To find out which share of N replaced by C gives YSc4N5 (C2/m) a lattice parameter b of 3.2613 Å, within 0.0008 Å, we carry out a series of MACE-MPA-0 calculations in MACE 0.3.16. Calculations are available only at the following settings: 0, 4, 6.67 and 10 %.

We begin at 6.67 % and obtain 3.2649 Å. Since the result is too high and one point says nothing about the trend, we add a run at 4 %. It gives 3.2612 Å. With that, the target is met within the tolerance, and the search ends.